Problem: find the biaxial strain in the (0001) plane at which the density of states near the Fermi level of Zr2NCl (P-6m2) reaches 0.34 states/eV per atom within 0.01 states/eV per atom. The density of states near the Fermi level is calculated with PBE in Quantum ESPRESSO. Only the settings -1.2, 0, +1.2 and +2.4 % can be computed.

Starting at 0 %, the result is 0.37 states/eV per atom.

This is too high. A single run does not show the direction of change, so a second run is made at -1.2 %, giving 0.34 states/eV per atom.

The result lies within the tolerance, so the search ends here.